**FeCo3 (P4/mmm): mean nearest-neighbour distance against biaxial strain in the (001) plane**

Which biaxial strain in the (001) plane brings the mean nearest-neighbour distance of FeCo3 (P4/mmm) to 2.4349 Å, within 0.0007 Å? PBEsol calculations in the unnamed plane-wave code give the answer. We can run at -1, 0, +1 and +2 % only.

First run at +1 %: 2.4482 Å. Because stretching a crystal usually moves its atoms apart, a value that is too high points to -1 % as the next setting. It gives 2.4345 Å. This is within tolerance of the target, so the search ends. Interpolation between the runs puts exactly 2.4349 Å at about -0.94 %.